At what strain along [0001] under uniaxial stress does the band gap of GeS (R3m) reach 0.507 eV, within 0.010 eV? To be settled by GLLB-SC calculations in GPAW. Structures were relaxed beforehand with PBEsol. Possible settings for the runs: -2, -1, 0, +1 and +2 % only.

First run at 0 %: 0.423 eV. That is below the target. With only one point the direction is unclear, so a second run at +1 %, giving 0.469 eV. The last two runs, joined by a straight line, meet the target at roughly +1.8 %. Using +2 %, the nearest available, gives 0.512 eV. Inside the tolerance, so search finished. Total: three runs.